The question is which of 10 crystals that contain tungsten reaches a mean nearest-neighbour distance of 1.88 Å, with a tolerance of 0.03 Å. PBEsol calculations in Quantum ESPRESSO test one candidate at a time.

The table gives the mean atomic mass, already known, for every candidate.

| candidate | structure | mean atomic mass (u) |
|---|---|---|
| TaWMoP3 | Amm2 | 92.28 |
| Co2Ni2WSi7 | R3m | 51.31 |
| TaW2O8 | Amm2 | 61.51 |
| CsW2P2 | I4/mmm | 112.51 |
| ScCuW2O8 | C2/c | 50.35 |
| Nb2W2CN3 | P3m1 | 75.94 |
| W3Mo5N8 | Cm | 71.46 |
| Ta2Nb2WP5 | R-3m | 88.64 |
| VWSi2Ge2 | P4/mmm | 72.70 |
| Sr2CdWS6 | I4/m | 66.39 |

Among crystals that contain tungsten, a higher mean atomic mass mostly goes with a larger mean nearest-neighbour distance, according to earlier results. The choice of candidate follows this. First up is Sr2CdWS6, with a result of 2.52 Å. The result is too high. Next is ScCuW2O8, whose mean atomic mass is lower at 50.35 u, and it gives 1.89 Å. This crystal is the one that was looked for, so the search ends here.